We have 13 sheets that contain selenium, and we want to find one with an electron affinity of 5.788 eV, within 0.080 eV. The electron affinity is calculated with r2SCAN in VASP, one candidate at a time. The atomic positions and cell shapes come from an earlier relaxation with PBE.

Before we begin, it helps to look at the band gap of each candidate. The values come from earlier calculations and are shown below.

| candidate | band gap (eV) |
|---|---|
| As2Se2S | 2.17 |
| TiSeS | 0.61 |
| BiSb3Te2Se4 | 1.08 |
| GaGeBiSe4 | 0.74 |
| As2SeS2 | 2.27 |
| Sn2Se3S | 1.08 |
| In3Se2S | 1.88 |
| Al3Se2S | 2.33 |
| MnBi2Te2Se2 | 1.07 |
| MgSbSe3 | 1.39 |
| Ti2Se3S | 0.79 |
| Ga3Se2S | 2.41 |
| Bi2Sb4Te3Se6 | 0.95 |

When we choose among the candidates, a pattern from earlier results helps. In sheets that contain selenium, those with a larger band gap mostly have a smaller electron affinity. To begin, we calculate As2Se2S and obtain an electron affinity of 3.681 eV. Too low. So the next pick has a smaller band gap. TiSeS, with 0.61 eV, gives 5.769 eV. That is within the tolerance, which means we have found the crystal we wanted.